Search over pressure for a target mean nearest-neighbour distance in LaCuNCl (R3m)

Calculations with PBE in VASP were used to establish at which pressure the mean nearest-neighbour distance of LaCuNCl (R3m) comes to 2.043 Å, with a tolerance of 0.002 Å. No settings other than 0, 1.5, 3 and 6 GPa are accessible in the calculations.

An initial calculation at 6 GPa resulted in 2.013 Å. As the result is too low and pressure usually brings the atoms closer together, the search was moved accordingly. With 1.5 GPa, 2.042 Å was obtained. This lies within the tolerance, and the search was completed.